Tuning the volume per atom of InN (zinc blende) through the strain along [111] under uniaxial stress

The aim of this part of the work was to locate the strain along [111] under uniaxial stress for which the volume per atom of InN (zinc blende) equals 15.21 Å³ within a tolerance of 0.01 Å³. The calculations were carried out with LDA in CP2K. Since runs are possible only at -2, -1, 0, +1 and +2 %, the answer is restricted to these values.

We began at 0 %, where the calculation yields 15.29 Å³.

It is known that stretching a crystal usually gives it more volume. As the current result was too high, this pointed to -1 % as the next setting, and the run there gave 15.21 Å³. This is close enough to the target of 15.21 Å³ to fall within the tolerance, which ended the search.